Using VASP 6.6.1 with PBEsol, we searched for the share of P replaced by As that brought the density of AlGa2P3 (Cc) to 3.819 g/cm³, within a tolerance of 0.060 g/cm³. Only the settings 0, 16.7, 50, 83.3 and 100 % were available for the calculations.

A first calculation was performed at 100 % and yielded 4.756 g/cm³.

An extreme setting was used first, and its result was too high. This left settings on one side only. Of these, 50 % was calculated next, with a result of 4.202 g/cm³.

A straight line through the last two runs reached the target at about 15 %. The nearest available setting, 16.7 %, gave 3.779 g/cm³.

This value fell within the tolerance, so the search was concluded after three runs.